The aim was to find the strain along [110] under uniaxial stress at which the band gap of PbTiO3 (P4mm) came to 3.561 eV, within 0.006 eV. The runs used DD-RSH-CAM in VASP 6.6.1. All crystal structures had been relaxed beforehand using r2SCAN. Only a fixed set of settings was available for the simulations: -0.75, 0, +0.75 and +1.5 %.

A first calculation at +1.5 % yielded 3.507 eV.

Since the first run, at one end of the settings, had landed too low, the remaining candidates all lay on one side of it. The calculation at +0.75 % followed and returned 3.560 eV. With that, the target of 3.561 eV was met, and the search stopped.